Which of the crystals that contain germanium reaches a target bulk modulus

Calculations with optB88-vdW, run in CP2K 2026.2, are made one candidate at a time to find which of 12 crystals that contain germanium reaches a bulk modulus of 38.66 GPa, within 6.00 GPa.

Below, the mean nearest-neighbour distance of each candidate is given as found in earlier calculations.

| candidate | mean nearest-neighbour distance (Å) |
|---|---|
| Si11Ge (Pmm2) | 2.3685 |
| CsGeI2Br (Pmmm) | 3.1484 |
| Ge3I5Br (P3m1) | 3.0349 |
| SiGe (P-6m2) | 2.4202 |
| ZnGeP2 (I-42d) | 2.3775 |
| Nb3Ge (Pm-3n) | 2.6640 |
| GeSb2Te2S2 (R3m) | 2.8614 |
| GeSn2Te2Se (P-3m1) | 3.0787 |
| SiGe (Pmm2) | 2.4027 |
| CdGeAs2 (I-42d) | 2.5489 |
| HfGeN2 (R-3m) | 2.2854 |
| Ge3I4Br2 (P-3m1) | 3.0112 |

Among crystals that contain germanium, a larger mean nearest-neighbour distance mostly goes with a lower bulk modulus, according to earlier results. The search uses this to choose the next candidate.

1. The first candidate is Nb3Ge, and its bulk modulus comes out as 169.33 GPa.
2. To bring the value down, the search moves to a larger mean nearest-neighbour distance. With 3.1484 Å, CsGeI2Br is chosen, and it gives 20.19 GPa.
3. A linear estimate from the last two results places the target near a mean nearest-neighbour distance of 3.0884 Å. The closest remaining candidate is GeSn2Te2Se (3.0787 Å), which yields 42.95 GPa.

This crystal is the one that was looked for, and the search ends here.